We have 9 point defects in crystals that contain aluminium and want one whose maximum gap near the Fermi level is 0.8 eV, plus or minus 0.1 eV. One candidate at a time, we calculate it with PBEsol in VASP. Earlier calculations give us the distance to the site's neighbours for each candidate. They are collected here:

| candidate | crystal structure | defect | mean distance to neighbours (Å) |
|---|---|---|---|
| Zn2Al3GaO8 | R-3m | N-doped, cell of 28 atoms | 1.947 |
| AlBO3 | R-3c | Zn-doped, cell of 40 atoms | 1.781 |
| AlGaInN3 | P3m1 | 25% Cd | 2.203 |
| Al3InSb4 | P-43m | 6.25% Ge | 2.512 |
| AlB5N6 | R3 | Si-doped, cell of 48 atoms | 1.842 |
| AlAs | zinc blende | P-doped, cell of 32 atoms | 2.390 |
| AlInP2 | R3m | Zn-doped, cell of 28 atoms | 2.387 |
| AlAgS2 | P3m1 | Zn-doped, cell of 36 atoms | 2.402 |
| Al7GaSb4As4 | Cm | 7.14% Cd | 2.680 |

So for point defects in crystals that contain aluminium, the earlier results suggest a rule: when the distance to the site's neighbours is larger, the maximum gap near the Fermi level is mostly smaller. We use that to pick candidates. We start with Zn-doped AlAgS2, and its maximum gap near the Fermi level comes out at 1.7 eV. The result is above the target, so we pick a crystal with a larger distance to the site's neighbours, namely Al3InSb4 with 6.25% Ge at 2.512 Å, and get 0.8 eV. That meets the target of 0.8 eV within the tolerance, so this crystal is the answer. The search took two runs.